Which of 11 crystals that contain beryllium has an effective hole mass of 0.442 mₑ, within 0.020 mₑ? Candidates are calculated one at a time, using TASK in GPAW. Structure relaxation used a different method: PBEsol. Earlier calculations supply the band gap for each candidate. The table below gives them.

| candidate | structure | band gap (eV) |
|---|---|---|
| BeCd2SeS2 | Imm2 | 3.1 |
| Be2GaCuS4 | I-42m | 2.8 |
| ZnBe3Cd2Te3Se3 | P31m | 2.6 |
| ZnBeCdTe3 | P3m1 | 2.5 |
| Be2Cd2TeSe3 | P3m1 | 2.5 |
| BeSe | zinc blende | 3.9 |
| BeHg2Te2S | Imm2 | 0.6 |
| Zn2Be3CdTe3Se3 | P31m | 2.7 |
| ZnBeGaCuS4 | I-4 | 3.1 |
| BeTe | zinc blende | 3.0 |
| BeO | wurtzite | 9.9 |

Earlier results for crystals that contain beryllium show a trend. Those with a larger band gap mostly have a larger effective hole mass. This guides the choice. Candidate one is ZnBe3Cd2Te3Se3. Result: 0.400 mₑ. The value lies below the target. A candidate with a larger band gap is needed. BeTe, at 3.0 eV, gives 0.283 mₑ. Against expectation, BeTe moved the result away from the target. The band gap does not explain everything. Since the result was too low, BeCd2SeS2 was chosen next for its larger band gap of 3.1 eV. A value of 0.439 mₑ was obtained. This crystal meets the target of 0.442 mₑ. The search stops.